PET-MAD-S 1.6 calculations with UPET 0.3.1 locate the share of C replaced by Ge giving SiC (wurtzite) a longitudinal speed of sound of 7.400 km/s (tolerance 0.200 km/s). The accessible settings are restricted to 0, 33.3, 66.7, 83.3 and 100 %.

At 0 %, the result is 11.638 km/s. The first run, at an extreme setting, gave a value too high, so only settings on one side remain. 66.7 % is next and gives 7.280 km/s.

With this result within tolerance, the search for 7.400 km/s ends. Interpolated, the setting for exactly 7.400 km/s is about 64.9 %.